To find which of 14 crystals of three elements has a band gap of 1.67 eV within 0.10 eV, candidates are calculated one at a time with LDA+U in Quantum ESPRESSO 7.5.

Earlier calculations provide the volume per atom for all candidates, shown in the table.

| candidate | volume per atom (Å³) |
|---|---|
| Cd4SeS3 (P3m1) | 24.8 |
| Mg5HgO6 (P-6m2) | 12.0 |
| Mg5ZnO6 (P-6m2) | 10.7 |
| AlCuTe2 (P3m1) | 26.9 |
| Mg5CdO6 (P-6m2) | 11.6 |
| VCdO3 (Cmmm) | 15.5 |
| MgAl2O4 (spinel) | 9.3 |
| TiSiO4 (I4_1md) | 8.9 |
| MgZnO2 (P4/mmm) | 9.2 |
| TiGeO4 (Cmmm) | 9.8 |
| CaTiO3 (cubic perovskite) | 11.1 |
| MgZnO2 (Pmmn) | 9.2 |
| MgZn3O4 (Pm) | 11.5 |
| Ti2SiO2 (I-4m2) | 15.2 |

For crystals of three elements, earlier results suggest that the band gap is mostly smaller where the volume per atom is larger. The choice of candidates follows this trend. First, VCdO3 is calculated. Its band gap is 0.61 eV. That is too low, so a crystal with a smaller volume per atom comes next: Mg5CdO6, whose volume per atom is 11.6 Å³. It gives 1.73 eV. Since the value is within the tolerance, this crystal is the answer, and no further crystals need to be checked.